Finding the biaxial strain in the (0001) plane at which AlInAs2 (R3m) reaches a target maximum zone-centre phonon frequency without LO shift

The question is at which biaxial strain in the (0001) plane the maximum zone-centre phonon frequency without LO shift of AlInAs2 (R3m) reaches 335.52 cm⁻¹, within 0.50 cm⁻¹. This can be answered with calculations using PBE in VASP. Only the following settings can be run: -2.4, -1.2, 0, +1.2 and +2.4 %.

The first run, at 0 %, gives 338.07 cm⁻¹. That is too high, and from one run alone it is not clear which way to go, so a second run is made at +2.4 %. It gives 333.39 cm⁻¹. From a straight line through the two most recent results, the target should be at about +1.3 %. The run at +1.2 %, as close as possible to that, gives 335.59 cm⁻¹. That falls within the tolerance around the target, which ends the search.